For Rb2SnBr6 (Fm-3m), the minimum direct gap is to be brought to 0.95 eV, within 0.01 eV, by varying the biaxial strain in the (001) plane. Calculations with PBEsol in CP2K supply the values. The geometries come from an earlier relaxation with r2SCAN. Results can be obtained at -2.25, -1.5, -0.75 and 0 %, but not at intermediate settings.

Starting at 0 %, the calculation returns 1.13 eV. A value too high at the extreme setting leaves settings on one side only. Of these, -1.5 % comes next. Its result is 1.01 eV. The last two runs, joined by a straight line, meet the target near -2.25 %. Of the available settings, -2.25 % is closest. It gives 0.95 eV. The target was 0.95 eV. This result is within the tolerance, so no further run is needed.

The table gives every run in order of execution.

| strain (%) | minimum direct gap (eV) |
|---|---|
| 0 | 1.13 |
| -1.5 | 1.01 |
| -2.25 | 0.95 |